We look for the biaxial strain in the (001) plane that brings the effective hole mass of MgSn5O6 (P4mm) to 1.21 mₑ (tolerance 0.01 mₑ), calculating with r2SCAN in VASP. Relaxation of the structures was done separately, with r2SCAN+D3(BJ). The choice is limited to -1, 0, +1 and +2 %. Settings in between can't be run.

Run one is at 0 % and yields 1.33 mₑ. The value is above the target. To see which way the setting acts, we try +2 % and get 1.47 mₑ. The last two runs, joined by a straight line, point to about -1.7 %. So the next run is at -1 %, the nearest setting available, and it gives 1.21 mₑ. The search ends at -1 %, where 1.21 mₑ is close enough to 1.21 mₑ.

The table below lists every run so far, earliest first.

| strain (%) | hole mass (mₑ) |
|---|---|
| 0 | 1.33 |
| 2 | 1.47 |
| -1 | 1.21 |